This search goes through 13 crystals of space group P4/mmm to find one whose volume per atom is 26.98 Å³, within 0.70 Å³. Candidates are run one at a time with PBE in the unnamed code. The table below lists the mean atomic mass of each candidate, which is already known.

```
candidate  mean atomic mass (u)
MnCu5                     62.11
In4PtSe                  122.22
CrSn                      85.35
TaGa2                    106.80
AlGa3N2                   44.03
Cd                       112.41
Ga4SeS                    64.99
Ta2F                     126.97
RbVO2                     42.10
Al4Ir                     60.03
Mg5CdO6                   27.49
BeCoF4                    23.99
Sr2HfO2                   77.15
```

For crystals of space group P4/mmm, earlier results suggest that the volume per atom is mostly larger when the mean atomic mass is higher. The choice of candidates follows this trend.

Our first calculation, for Al4Ir, gives a volume per atom of 16.49 Å³.

The target lies above this result, so the search continues with Cd, which has a higher mean atomic mass of 112.41 u. It yields 27.23 Å³.

This is the crystal the search was looking for.